### Screening crystals of space group P-6m2 for a target minimum direct gap

Search among 10 crystals of space group P-6m2 for a minimum direct gap of 0.87 eV (tolerance 0.10 eV). Each candidate run separately, r2SCAN in the unnamed plane-wave code. Mean nearest-neighbour distance for each candidate, from earlier calculations:

| candidate | mean nearest-neighbour distance (Å) |
|---|---|
| Al2GaInO6 | 1.9702 |
| ScAlN2 | 2.0348 |
| Sc2AlGaO6 | 1.9374 |
| LaYO3 | 2.3381 |
| Sc2AlBiO6 | 2.0351 |
| Ba3BiP | 3.2184 |
| ScZn2Te3Cl | 2.7705 |
| InAlN2 | 2.0538 |
| K3Li3Bi2 | 3.2289 |
| YSc2AlO6 | 2.0166 |

Earlier results for crystals of space group P-6m2 show that a larger mean nearest-neighbour distance mostly goes with a smaller minimum direct gap. This guides the choice of candidates here. Start with YSc2AlO6: 4.01 eV. Too high, so the search moves to a larger mean nearest-neighbour distance. K3Li3Bi2, with 3.2289 Å, gives 0.59 eV. Estimate by straight line: mean nearest-neighbour distance ≈ 3.1296 Å. Next Ba3BiP (3.2184 Å): 0.85 eV. This crystal fits. No further candidates checked.